**Finding the thickness of a hydrogen-capped film with (10-10) faces at which SiSn (P-3m1) reaches a target band gap**

This section seeks the thickness of a hydrogen-capped film with (10-10) faces that brings the band gap of SiSn (P-3m1) to 0.891 eV, within 0.050 eV. The calculations are done with PBEsol in GPAW 26.7.0. Only the settings 3.7, 7.3, 11 and 14.7 Å were available for the runs.

With 14.7 Å as the first setting, the result is 0.549 eV. Because the opening run already used the outermost setting and came out too low, the search could move in one direction only. The next run used 11 Å, with the result 0.669 eV.

The direction was right but the step too small, so the run continues further at 7.3 Å, which yields 0.899 eV. The tolerance is satisfied at this point, which concludes the search.